The task is to find the pressure that brings the Young's modulus of PbSe (rock salt) to 82 GPa, within 1 GPa, using PBEsol in Quantum ESPRESSO. The runs available to us cover 0, 2, 4, 6 and 8 GPa, and nothing in between.

The first run, at 0 GPa, gives 77 GPa. Because the first run used an extreme setting and undershot, every remaining candidate lies on the same side. Next up is 2 GPa, and it comes out at 82 GPa. Close enough to 82 GPa, and the search ends after two runs.